Here the target is a minimum direct gap of 1.74 eV for Ga2Te2ICl (single layer), within 0.01 eV, and the quantity we vary is the biaxial strain in its plane. Calculations are done with PW91 in GPAW. The structures used here were not relaxed with the same method: they had been relaxed with PBEsol beforehand. Keep in mind that calculations are available only at 0, +0.75, +1.5 and +3 %, so the answer has to be one of these settings.

The calculation at 0 % comes out at 1.82 eV. Result of the first run, at an extreme setting: too high. Settings on one side are therefore excluded, and +1.5 % is run next. It gives 1.70 eV.

A linear estimate from the last two points puts the target near +1.00 %. We take the closest setting, +0.75 %, and obtain 1.76 eV. Neither +0.75 % nor +1.5 % gives a result within the tolerance, although the target of 1.74 eV lies between them and they are adjacent settings. The closest result is the one for +0.75 %, namely 1.76 eV. A straight-line estimate between the two places the target at about +1.00 %.